## Finding the biaxial strain in the (100) plane at which HfSiCO6 (P1) reaches a set density

Calculations with PET-OMat-S+D3(BJ) in UPET determine at which biaxial strain in the (100) plane the density of HfSiCO6 (P1) reaches 4.655 g/cm³, to within 0.010 g/cm³. No setting other than 0, +1, +2 and +3 % can be run.

The search starts at +2 %, which gives 4.721 g/cm³. The current value is too high, and stretching a crystal usually lowers its density. This points to +3 % as the next setting. It gives 4.659 g/cm³. This matches the target within the tolerance. The search ends here, after two runs.